Among 11 crystals of space group R-3 that contain selenium, we look for a transverse speed of sound of 1.583 km/s within 0.100 km/s. Candidates are run one after another, with MACE-MPA-0 in MACE. Earlier calculations provide the following values of volume per atom for the candidates.

| candidate | volume per atom (Å³) |
|---|---|
| Ir3RuSe8 | 18.5 |
| Fe5CuSe6 | 16.2 |
| LaScB2Se6 | 25.7 |
| Mg6TeSeO12 | 11.0 |
| IrRu3Se8 | 18.2 |
| Mn5CuSe6 | 19.7 |
| MgGeSe3 | 23.3 |
| PdPt3Se8 | 20.0 |
| Ni5CuSe6 | 15.9 |
| Pd3PtSe8 | 20.3 |
| Mg3SeO6 | 10.6 |

For crystals of space group R-3 that contain selenium, those with a larger volume per atom mostly have a lower transverse speed of sound. We use this to choose the next candidate.

The first candidate is Pd3PtSe8. Its transverse speed of sound comes out as 1.796 km/s. Since the result is too high, the next candidate has a larger volume per atom: MgGeSe3, at 23.3 Å³, giving 1.646 km/s. This crystal is the one we were looking for.